At which biaxial strain in the (0001) plane does the density of Bi2O3 (P31c) reach 10.31 g/cm³, within 0.03 g/cm³? I answer this question with PBEsol calculations in Quantum ESPRESSO 7.5. For this question, I am limited to -3.6, -2.4, -1.2 and 0 %.

I start with a run at 0 % and obtain 10.10 g/cm³.

My result is too low at this point. Since stretching a crystal usually lowers its density, the next setting should be -1.2 %. It gives 10.31 g/cm³. That is close enough to the target of 10.31 g/cm³, and I stop after two runs.